**A crystal with a chosen maximum atomic spin moment among crystals of space group C2/m that contain palladium**

Among 12 crystals of space group C2/m that contain palladium, we look for one with a maximum atomic spin moment of 2.713 μB, within 0.090 μB. Each candidate is calculated in turn with PBEsol in Quantum ESPRESSO. Earlier calculations give the density of states near the Fermi level of each candidate:

```
candidate    DOS within 0.2 eV of the Fermi level (states/eV per atom)
FeNi4Pd2                                                         1.219
Ni4Pd                                                            1.646
Co2PdPt                                                          1.044
CoPd                                                             1.124
FePd3                                                            0.931
Fe2CoNi3Pd2                                                      0.740
NiPd                                                             1.549
Ni3Pd2                                                           1.571
Fe3Ni2Pd                                                         0.821
Co6Pd                                                            1.023
Fe2PdPt                                                          0.809
Ni5Pd2                                                           1.615
```

Within crystals of space group C2/m that contain palladium, earlier results link a higher density of states near the Fermi level to a smaller maximum atomic spin moment in most cases. This points the search to the next candidate.

Starting with CoPd, we obtain a maximum atomic spin moment of 1.967 μB.

The result is below the target. We turn to Fe3Ni2Pd, whose density of states near the Fermi level is lower at 0.821 states/eV per atom, and obtain 2.755 μB.

Its value matches the target of 2.713 μB within the tolerance, so this is the crystal the search looked for.